A crystal with the wanted volume per atom among crystals of two elements

Which of the 17 crystals of two elements has a volume per atom of 20.81 Å³, give or take 0.80 Å³? I checked one candidate at a time with PBEsol calculations in the unnamed code.

The mean atomic mass was already known for every candidate, as listed below.

```
candidate  structure  mean atomic mass (u)
Cu2Se          F-43m                 68.69
MgH2        fluorite                  8.77
WO3             Cmcm                 57.96
Zr2Ni         I4/mcm                 80.38
SiGe            Pmma                 50.36
Si3O            R-3c                 25.06
FeGe           P2_13                 64.24
RuP             Pnma                 66.02
Al2O3           Amm2                 20.39
Ta2O5           Pmmn                 63.13
Cs3P          P6/mmm                107.43
MgF2            Pa-3                 20.77
La2O3          P-62m                 65.16
Hf3Si2        P4/mbm                118.33
NbRh            Pmma                 97.91
CaSe        P6_3/mmc                 59.52
GeSe2          I-42d                 76.86
```

Earlier results for crystals of two elements show that those with a higher mean atomic mass mostly have a larger volume per atom as well, so I used that to guide the choice.

Al2O3 came first and gave 12.49 Å³. To bring the value up, I chose SiGe, with a higher mean atomic mass of 50.36 u, and it gave 21.31 Å³. This one fits, and the search ended after two runs.